## Tuning the lattice parameter c of MgScSe2I (I-4m2) by pressure

This search determines the pressure that gives MgScSe2I (I-4m2) a lattice parameter c of 15.899 Å within 0.002 Å. Each run is a PBEsol calculation in GPAW. Results can be obtained for 0, 1.5, 3, 4.5 and 6 GPa, and for no setting in between or beyond.

The first run, at 0 GPa, gives 15.913 Å. The next run uses 1.5 GPa and gives 15.906 Å. It was chosen because the value so far is too high and pressure usually shortens the lattice parameters. The linear estimate from the last two runs is about 3.0 GPa. The closest setting that can be run is 3 GPa, and it gives 15.899 Å. This is within the tolerance, and the search ends here.